At which strain along [0001] under uniaxial stress does the mean nearest-neighbour distance of Cu3SeS2 (P-6m2) come to 2.231 Å, within 0.001 Å? We determine this with LDA in SIESTA. Calculations are possible at -2.4, -1.2, 0, +1.2 and +2.4 % and at no intermediate or further settings.

The search begins at 0 %, where the result is 2.237 Å.

The current result is too high. It is known that stretching a crystal usually moves its atoms apart. The search accordingly steps to -1.2 %, where the value becomes 2.234 Å.

A straight line through the last two runs reaches the target at about -2.4 %. The nearest available setting is -2.4 %, and it gives 2.231 Å.

With this value inside the tolerance, no further run is needed.